This search looks for a crystal with an electron affinity of 3.105 eV, within 0.090 eV, among 14 films with (11-20) faces. Each candidate is calculated separately with PBE0@PBE as implemented in GPAW 26.7.0. The calculations used structures previously relaxed with PBE. The band gap of each candidate is known from earlier calculations and is listed below.

| candidate | crystal structure | film | band gap (eV) |
|---|---|---|---|
| Al3In2N5(11-20) | – | 8 Å, In at the surface | 2.43 |
| LaYO3(11-20) | P3m1 | 7.6 Å | 4.99 |
| AlAs(11-20) | wurtzite | 16.2 Å | 2.84 |
| Si5Ge(11-20) | P3m1 | 5.9 Å, H-capped | 2.82 |
| Al2SbAs(11-20) | R3m | 8.5 Å | 2.14 |
| Al2CS(11-20) | R3m | 6.9 Å | 2.66 |
| Mg2PBr(11-20) | R3m | 12.7 Å | 2.39 |
| CdHgS2(11-20) | R3m | 4.2 Å | 3.18 |
| NaHClF(11-20) | R3m | 6.1 Å | 6.88 |
| AlGaInP3(11-20) | P3m1 | 4.0 Å | 3.48 |
| CdTe(11-20) | wurtzite | 11.7 Å | 2.72 |
| ZnCdSe2(11-20) | P3m1 | 6.3 Å | 3.44 |
| MgZnO2(11-20) | P3m1 | 6.6 Å | 4.68 |
| SrPbCl4(11-20) | – | 8 Å, Pb at the surface | 5.52 |

Earlier results for films with (11-20) faces show that those with a larger band gap mostly have a smaller electron affinity. This guides the choice of candidates.

1. The search begins with Al3In2N5(11-20), which gives 3.574 eV.
2. With the value too high, the next choice is ZnCdSe2(11-20), whose band gap of 3.44 eV is larger. The calculation gives 3.449 eV.
3. This is above the target, so a crystal with a larger band gap is taken next: AlGaInP3(11-20), with a band gap of 3.48 eV. It gives 3.038 eV.

This meets the target within the tolerance, and the crystal sought is thus identified.